## Elastic constant C33 among crystals that contain sodium

Which of 15 crystals that contain sodium has an elastic constant C33 of 32.73 GPa, within 3.00 GPa? Candidates are calculated one by one with PET-OMat-S in UPET. Earlier calculations supply mean nearest-neighbour distance for all candidates, listed below.

```
candidate   structure  mean nearest-neighbour distance (Å)
KNaNbSe2         P3m1                                 2.84
Na2FeCoAs2      P-4m2                                 2.57
Na4HgSb2         R-3m                                 3.00
NaEuInHg       P4/nmm                                 3.31
NaZrS2            R3m                                 2.68
Na2CuCl3        P-3m1                                 2.71
Na6TeC           R-3m                                 2.76
Na6MnO4        P6_3mc                                 2.22
NaNbO3            R-3                                 2.02
NaLaSn2S6      P4/mmm                                 2.72
RbNaNbSe2        P3m1                                 2.87
NaLaVO4          I4mm                                 2.06
Na5Cd2As3      I4/mmm                                 2.96
NaGe5         P-42_1m                                 2.57
NaLiS2       P6_3/mmc                                 2.45
```

Earlier results on crystals that contain sodium show a trend: where mean nearest-neighbour distance is larger, elastic constant C33 is mostly lower. Candidates are chosen with this in mind.

Na2CuCl3 is run first and gives 55.29 GPa. This is too high, so a crystal with a larger mean nearest-neighbour distance comes next: RbNaNbSe2, whose mean nearest-neighbour distance is 2.87 Å. It gives 38.94 GPa. The last two points, joined by a straight line, reach the target at mean nearest-neighbour distance ≈ 2.93 Å. Next Na5Cd2As3 (2.96 Å): 45.48 GPa. Against expectation, Na5Cd2As3 lands further from the target. So mean nearest-neighbour distance is not the only factor. Result too high. Next candidate Na4HgSb2, mean nearest-neighbour distance 3.00 Å, larger than before. Result 48.81 GPa. Na4HgSb2 moves away from the target despite its mean nearest-neighbour distance. The rule of thumb is only rough. Result too high. Next candidate NaEuInHg, mean nearest-neighbour distance 3.31 Å, larger than before. Result 34.69 GPa. 34.69 GPa for NaEuInHg is within tolerance. Five runs in all.